### Identifying a crystal with the required transverse speed of sound among crystals of space group C2

This section describes a search among 11 crystals of space group C2 for one whose transverse speed of sound equals 1.64 km/s, within 0.10 km/s. Each candidate is calculated individually with PBEsol in the unnamed code. Values of the volume per atom from earlier calculations are available for each candidate and are shown in the table below.

| candidate | volume per atom (Å³) |
|---|---|
| SiGeSn2O8 | 16.07 |
| Al2GaInB2Sb6 | 25.78 |
| Ga3As2PO12 | 13.54 |
| In2Cu2Se3S | 23.19 |
| TiNbSi3Ge | 14.48 |
| Li2Al2TeSe3 | 24.40 |
| Lu4SO5 | 14.92 |
| In2Ag2SeS3 | 24.63 |
| ZnCd2Te3 | 31.91 |
| Cd2SiGeAs2P2 | 22.84 |
| Si5C7 | 9.68 |

Previous calculations on crystals of space group C2 show a tendency for the transverse speed of sound to be lower when the volume per atom is larger. This tendency informs the choice of the next candidate. Ga3As2PO12 is taken as the first candidate. The calculated transverse speed of sound is 2.39 km/s. The target has been exceeded, which calls for a larger volume per atom. The next candidate is SiGeSn2O8, with 16.07 Å³, and the result is 1.83 km/s. As the result is too high, a candidate with a larger volume per atom is taken next. For Cd2SiGeAs2P2 (22.84 Å³), the calculation gives 2.65 km/s. The calculation for Cd2SiGeAs2P2 moves the result away from the target. Since this contradicts the rule of thumb, the volume per atom cannot be the only relevant factor. The search proceeds with the remaining candidates. Being above the target, this result points to a crystal with a larger volume per atom. Al2GaInB2Sb6, whose volume per atom is 25.78 Å³, gives 2.43 km/s. Since the result exceeds the target, the next candidate should have a larger volume per atom. ZnCd2Te3, at 31.91 Å³, is selected and yields 1.70 km/s. This crystal meets the criterion, and no further candidates need to be examined.